**Search over thickness of a hydrogen-capped film with (110) faces for a target electron affinity of SiGe (zinc blende)**

Calculations with PBE0@PBE in GPAW were used to find at which thickness of a hydrogen-capped film with (110) faces the electron affinity of SiGe (zinc blende) came to 2.571 eV, within 0.020 eV. Relaxed structures were taken from prior PBE calculations. The calculations could be set up only at the following settings: 6, 7.9, 9.9 and 11.9 Å.

The search began at 11.9 Å, which gave 2.882 eV. The value from the first run, made at the edge of the available settings, was too high. This left settings on one side only. 7.9 Å came next and gave 2.726 eV. Continuing the same way, the next run was made at 6 Å, giving 2.561 eV. This met the target within the tolerance. In all, three runs were made.

The following table records every run described above, in order of execution.

| thickness (Å) | electron affinity (eV) |
|---|---|
| 11.9 | 2.882 |
| 7.9 | 2.726 |
| 6 | 2.561 |